**Finding the biaxial strain in the (0001) plane that gives GaInSb2 (R3m) a chosen mean nearest-neighbour distance**

PBE calculations in VASP are used to find the biaxial strain in the (0001) plane at which the mean nearest-neighbour distance of GaInSb2 (R3m) equals 2.732 Å to within 0.001 Å. Runs are available at -2.4, -1.6, -0.8 and 0 % and at no other settings.

The first run, at −1.6 %, gives 2.725 Å. The value obtained so far is too low. Since stretching a crystal usually moves its atoms apart, the next run uses 0 %, which gives 2.741 Å.

A straight line through the last two runs reaches the target at about −0.90 %. The nearest available setting is −0.8 %, which gives 2.733 Å. That is within the tolerance, and the search stops here, after three runs in total.

The following table gathers the runs described above, kept in the order in which they were done.

```
strain (%)  mean nearest-neighbour distance (Å)
−1.6                                      2.725
0                                         2.741
−0.8                                      2.733
```